### Crystals of space group C2: selection by band gap

A search was made among 9 crystals of space group C2 for a band gap of 3.00 eV, within 0.10 eV, with each candidate calculated in turn using PBEsol in GPAW 26.7.0. Values of the mean atomic mass, already known for every candidate, are given in the table below.

```
candidate	mean atomic mass (u)
Ti2NiSi2Ge	47
InAu4Sb	171
TiVSi2Ge2	50
TiSiO4	23
Al3GaOs2	89
Al4N3F3	21
GaAg2BSe2S2	65
ScInGe2O7	38
Cu6HS2Cl	48
```

In earlier results for crystals of space group C2, crystals whose mean atomic mass was higher mostly had a smaller band gap. Candidates were chosen with this in mind.

Cu6HS2Cl was calculated first, and its band gap was found to be 0.37 eV. The value lay below the target, so the search moved to a lower mean atomic mass. For Al4N3F3, with 21 u, the calculation gave 2.96 eV. The value agreed with the target of 3.00 eV, so this crystal was taken as the one sought.